Task: find the biaxial strain in the (001) plane that brings the volume per atom of Mo4TeSe7 (Pm) to 21.83 Å³. The result may deviate by 0.05 Å³. We compute with SevenNet-0+D3(BJ) in SevenNet. The search is limited to the settings 0, +1.5, +3 and +4.5 %.

We start at 0 %. The result is 20.74 Å³. The value so far is too low. We know that stretching a crystal usually gives it more volume. The next setting is therefore +1.5 %. It gives 21.10 Å³. Draw a straight line through the last two points. It meets the target near +4.5 %. At +4.5 %, the closest setting, we get 21.82 Å³. That lies within the tolerance. The search took three runs.